We want to find the pressure at which VPt (Pmma) has a lattice parameter c of 4.7199 Å, within 0.0030 Å. The runs are done with r2SCAN, using VASP 6.6.1. We should keep in mind that runs can only be made at the following settings: 0, 2.5, 5 and 10 GPa.

The first run, at 2.5 GPa, gives 4.7640 Å. The value so far is too high. Since pressure usually shortens the lattice parameters, the next setting should lie on the side this indicates, and so we take 10 GPa, which gives 4.7184 Å. This is within the tolerance, and the search is complete after two runs.